This part of the report searches for the strain along [0001] under uniaxial stress that gives CdS (wurtzite) a mean nearest-neighbour distance of 2.5737 Å, within 0.0004 Å, based on calculations with MACE-MPA-0 in MACE. Only the settings -2, -1, 0, +1 and +2 % were available for the runs.

I started with a run at -1 %, which gives 2.5717 Å.
Physics gives a clear hint here: stretching a crystal usually moves its atoms apart. With the value too low, the next setting to try was +1 %, and it produced 2.5758 Å.
Drawing a straight line through the last two results, the target would be reached at about 0.0 %. The closest setting available is 0 %, and it gives 2.5737 Å.
This meets the target of 2.5737 Å within the tolerance, which brought the search to an end.